Searching crystals of space group I4/mmm for a given density of states near the Fermi level

Among 9 crystals of space group I4/mmm I want to find one with a density of states near the Fermi level of 0.610 states/eV per atom, within 0.030 states/eV per atom. The density of states near the Fermi level is computed with r2SCAN+rVV10 in the unnamed code for one candidate after another. Before these calculations, the structures had been relaxed with another method, namely PBEsol.

For every candidate the mean atomic mass is known in advance, as the following table shows.

| candidate | mean atomic mass (u) |
|---|---|
| HoOs2Sn2 | 156.56 |
| BaCo2As2 | 81.01 |
| LaAu2B2 | 110.89 |
| LaMo2B2 | 70.49 |
| Co2NiSi6 | 38.34 |
| FeNi2 | 57.74 |
| LaCo2B2 | 55.68 |
| CaCo2P2 | 43.98 |
| HoOs2Ge2 | 138.13 |

Within crystals of space group I4/mmm, earlier results point to a trend: the mean atomic mass and the density of states near the Fermi level mostly increase together. I choose the next candidate with this in mind. My first choice is HoOs2Ge2, with a result of 0.972 states/eV per atom. Since the value lies above the target, I choose a crystal with a lower mean atomic mass. This is BaCo2As2 (81.01 u), which gives 0.752 states/eV per atom. Drawing a straight line through the two latest points, I expect the target at a mean atomic mass of about 44.14 u. I take CaCo2P2, at 43.98 u, the nearest one left, and obtain 0.453 states/eV per atom. A straight line through the last two results puts the target at a mean atomic mass of about 63.42 u. Of the crystals left, FeNi2 comes nearest, at 57.74 u, and it gives 0.626 states/eV per atom. This is close enough to the target of 0.610 states/eV per atom, so I stop here with this crystal after four runs.